I ran PBE+D3(BJ) in VASP 6.6.1 to find the biaxial strain in the (0001) plane at which GeC (R-3m) reaches a band gap of 0.705 eV. The tolerance was 0.020 eV. Any run would have to use one of -1.2, 0, +1.2 and +2.4 %.

Starting at 0 %, I got 0.452 eV. The result falls short of the target. One run can't tell me which way to move, so I tried +1.2 % as well. It came out at 0.599 eV. Drawing a straight line through the last two points puts the target near +2.1 %. The nearest setting I can use is +2.4 %. It gives 0.699 eV. This one is within the tolerance. The search is finished.